**Cs2SnPbI6 (P4/m): adjusting biaxial strain in the (001) plane to obtain a required density**

For Cs2SnPbI6 (P4/m), the question is which biaxial strain in the (001) plane yields a density of 5.13 g/cm³, within 0.01 g/cm³. The answer is sought through PET-OMAD-S calculations performed with UPET. Results can be obtained at -3, -2, -1 and 0 %. Intermediate or additional settings are not available.

The first run, at 0 %, gives 4.90 g/cm³. At this stage the result is too low. It is known that stretching a crystal usually lowers its density. The search therefore moves to -1 %, where the value is 4.97 g/cm³. From the last two runs, a linear estimate puts the target at approximately -3.3 %. The nearest setting that can be used is -3 %, which gives 5.13 g/cm³. This lies within the tolerance, and the search ends here.